Finding the biaxial strain in the (0001) plane that gives BN (P6_3/mmc) the wanted energy of the first bright exciton

Goal: the biaxial strain in the (0001) plane that brings the energy of the first bright exciton of BN (P6_3/mmc) to 5.217 eV, within 0.020 eV. Each run is a calculation with HSE06+BSE in VASP. These calculations start from structures relaxed earlier with r2SCAN+rVV10. For reference, the settings that can be run are -2.4, -1.2, 0, +1.2 and +2.4 %. Values in between cannot be computed directly.

I start at +1.2 %, which gives 5.132 eV.

That is too low. With one run it is not yet clear which way to go, so a second run is made at 0 %. It gives 5.215 eV.

That is close enough to the target of 5.217 eV, and the search stops after two runs.